Tuning the density of Zr3HfS8 (I-42m) by pressure

Target: a density of 4.753 g/cm³ for Zr3HfS8 (I-42m), within 0.007 g/cm³. Setting varied: pressure. Method: GFN1-xTB in tblite. Values are available at 0, 0.5, 1 and 1.5 GPa. Other settings have no entries.

The first run, at 0 GPa, gives 4.660 g/cm³.

So far the result is too low. We know that pressure raises the density. This points to 1 GPa, which gives 4.734 g/cm³.

The last step went the right way but not far enough. The next run is at 1.5 GPa, further on. It gives 4.770 g/cm³.

No available setting works. 1 GPa gives a result on one side of 4.753 g/cm³ and 1.5 GPa on the other. They are neighbours. Both miss the tolerance. The nearest result is 4.770 g/cm³, from 1.5 GPa. Interpolating between the two gives about 1.26 GPa.